For SiGeO4 (Cmmm), the static permittivity depends on the biaxial strain in the (001) plane. We look for the setting that gives 15.7, within 0.2, using PBEsol in VASP 6.6.1. Not every setting can be computed. The runs are limited to 0, +1, +2 and +3 %.

The search begins at +1 %, and this run gives 13.0. Too low. Since one run gives no direction, the next run is at +3 %, and it yields 15.8.

That is close enough to 15.7, and we can stop here. If we interpolate between the runs, 15.7 is reached exactly at roughly +2.93 %.